Task: among 12 crystals that contain indium, find one whose maximum zone-centre phonon frequency without LO shift is 328.47 cm⁻¹, within 10.00 cm⁻¹. Candidates are computed one after another. We use GFN1-xTB in tblite 0.8.0.

Earlier calculations give the volume per atom of each candidate. The table lists these values.

```
candidate          volume per atom (Å³)
In4SbP3 (Amm2)                     28.2
Ga3In2As5 (Imm2)                   24.6
InB5As3N3 (Cm)                     11.8
Ga2In2SbAs3 (R3m)                  26.6
In4SbAsP2 (P-42m)                  28.7
GaInAs2 (P3m1)                     25.2
Ga5InAs5N (P3m1)                   22.1
In5B2As3P4 (R3m)                   22.9
In6AsP5 (Pmm2)                     26.8
AlGaIn4P6 (P3m1)                   24.7
In3As2P (P6_3mc)                   27.5
AlIn6As3P4 (R3m)                   26.2
```

Earlier results for crystals that contain indium show a pattern. Those with a larger volume per atom mostly have a lower maximum zone-centre phonon frequency without LO shift. This guides the choice. AlIn6As3P4 is calculated first. Its maximum zone-centre phonon frequency without LO shift is 372.01 cm⁻¹. This is too high. So a crystal with a larger volume per atom comes next. That is In6AsP5, with a volume per atom of 26.8 Å³. It gives 348.08 cm⁻¹. The result lies above the target. So we move to a larger volume per atom. In4SbP3, with 28.2 Å³, gives 328.05 cm⁻¹. This crystal meets the target of 328.47 cm⁻¹. The search stops here.